# Biaxial strain in the (001) plane as a control on the density of Sn (I4_1/amd)

We ask at which biaxial strain in the (001) plane the density of Sn (I4_1/amd) reaches 7.16 g/cm³, within 0.01 g/cm³, and answer this with calculations using WC in SIESTA. We restrict the runs to 0, +0.8, +1.6 and +2.4 %, and no intermediate settings are computed.

The first run, at +2.4 %, gives 6.97 g/cm³. The current result is too low, and stretching a crystal usually lowers its density. The next run therefore uses +1.6 % and yields 7.03 g/cm³. The linear estimate from the last two runs points to about -0.13 %. We run the nearest available setting, 0 %, and obtain 7.16 g/cm³. This meets the target of 7.16 g/cm³ within the tolerance, so no further runs are needed.